Effect of strain along [11-20] under uniaxial stress on the density of ZnGeO3 (R3c)

At which strain along [11-20] under uniaxial stress does the density of ZnGeO3 (R3c) reach 6.51 g/cm³, within 0.01 g/cm³? Calculations with rigid-ion Morse in LAMMPS 22 Jul 2025 answer this. Values are available at -2, -1, 0, +1 and +2 %. Other settings have no entries.

We start at +2 %. This gives 6.48 g/cm³. So far the result is too low. We know that stretching a crystal usually lowers its density. This points to +1 %, which gives 6.51 g/cm³. The target is met within the tolerance. The search ends after two runs.